## Finding the right biaxial strain in the (11-20) plane for a chosen in-plane stress in Mg2TeS (P3m1)

The goal is an in-plane stress of 1.655 GPa for Mg2TeS (P3m1), give or take 0.100 GPa. The question is what biaxial strain in the (11-20) plane gets there. We use PBE calculations in Quantum ESPRESSO to find out. Runs were possible at a fixed set of settings only. These were -2.4, -1.2, +1.2 and +2.4 %.

A first calculation at -2.4 % gives -1.364 GPa. The search tries +1.2 % next and gets 0.790 GPa. The reason for this choice is simple. The value was too low, and more stretching needs more tensile stress.

A straight line through the last two runs hits the target at about +2.6 %. The nearest available setting is +2.4 %. It gives 1.604 GPa. This is close enough to the target of 1.655 GPa. The search stops after three runs.

Here are all the runs from this search, in the order they were carried out.

| strain (%) | in-plane stress (GPa) |
|---|---|
| -2.4 | -1.364 |
| 1.2 | 0.790 |
| 2.4 | 1.604 |